The maximum atomic spin moment of 13 crystals of space group I-42m is to be calculated with PBEsol in GPAW 26.7.0, one candidate at a time, until one meets 3.74 μB within 0.10 μB. The table below gives the density of states near the Fermi level of each candidate, taken from earlier calculations.

```
candidate   DOS within 0.2 eV of the Fermi level (states/eV per atom)
InFe2AgTe4                                                        0.9
FeCu2SnS4                                                         0.4
CoCu2SnSe4                                                        0.5
FeCu2GeS4                                                         0.3
CoCu2GeS4                                                         0.5
MnAu2SnS4                                                         0.2
CoCu2SnS4                                                         0.5
FeCu2SnSe4                                                        0.4
MnAg2GeTe4                                                        0.4
ZrTl2NiTe4                                                        0.9
MnCu2SnSe4                                                        0.2
Cu2SiO4                                                           0.5
FeAg2GeTe4                                                        0.8
```

The choice of candidates was guided by earlier results for crystals of space group I-42m, in which a higher density of states near the Fermi level mostly came with a smaller maximum atomic spin moment.

For the first candidate, InFe2AgTe4, the calculation gives 2.72 μB. To raise the result, we choose a crystal with a lower density of states near the Fermi level, CoCu2SnSe4 at 0.5 states/eV per atom, which gives 1.76 μB. The result for CoCu2SnSe4 moved away from the target, against the rule of thumb, so the density of states near the Fermi level is not all that counts. The search continues. With the result too low, the search moves to MnAu2SnS4, whose density of states near the Fermi level of 0.2 states/eV per atom is lower, and obtains 3.81 μB. The search thus ends with this crystal as the one that was sought.